The question here is at which share of Ag replaced by Hg the distance to the site's neighbours of GaAgO2 (R-3m) reaches 2.1465 Å, within 0.0300 Å. We answer it with r2SCAN calculations in VASP. Calculations are possible at 0, 7.69, 14.29 and 25 %, and at no other settings.

We start at 0 % and get 2.0997 Å.

With the first run at the end of the range already too low, every remaining candidate lies on one side. The workflow picks 14.29 % and obtains 2.2419 Å.

A linear estimate from the last two runs suggests 4.7 %. The nearest setting on offer is 7.69 %, and it gives 2.2291 Å.

No available setting meets the target. Neighbouring settings 0 % and 7.69 % bracket 2.1465 Å, yet both results fall outside the tolerance. Of the two, 0 % comes closest at 2.0997 Å, and linear interpolation puts the target near 2.8 %.

Every run so far appears in the table below, in the order in which it was made.

```
share replaced (%)  mean distance to neighbours (Å)
0                                            2.0997
14.29                                        2.2419
7.69                                         2.2291
```